### Screening films that contain arsenic for a target electron affinity

Calculations with HSE06 in VASP were run on one candidate at a time to find which of 11 films that contain arsenic had an electron affinity of 4.894 eV, within 0.040 eV. These calculations started from structures that had already been relaxed with LDA. Earlier calculations had already given band gap for every candidate. These values are listed below.

```
candidate,crystal structure,film,band gap (eV)
GaAs(110),Pa-3,9.7 Å,0.93
AlGaSbAs(11-20),P3m1,8.3 Å,1.63
Al2BiAs(11-20),R3m,8.4 Å,1.21
Ga4SbAsP2(11-20),–,"8 Å, As at the surface",1.59
AlGa4As3P2(11-20),R3m,7.8 Å,1.70
GaAlAs2(11-20),R3m,4.0 Å,2.41
Al3GaAsP3(11-20),R3m,7.8 Å,1.97
CaBe2As2(11-20),P-3m1,5.7 Å,1.33
Zn2Ge2BiAs3(110),–,"8 Å, Bi at the surface",0.62
AlIn2As2P(010),Cm,6.2 Å,1.07
Al2SbAs(11-20),R3m,6.2 Å,0.60
```

In earlier results for films that contain arsenic, a smaller electron affinity was mostly found where the band gap was larger. This trend guided the search.

For the first candidate, AlIn2As2P(010), the calculated electron affinity was 4.525 eV. Being too low, the value called for a crystal with a smaller band gap. Zn2Ge2BiAs3(110), at 0.62 eV, was chosen and gave 4.033 eV. With Zn2Ge2BiAs3(110), the value went the wrong way despite the rule of thumb, so band gap was not the only factor. The search was continued. To bring the value up toward the target, Al2SbAs(11-20) was taken next for its smaller band gap of 0.60 eV. The result was 4.884 eV. With a result within the tolerance around the target of 4.894 eV, this crystal was taken as the match after three runs.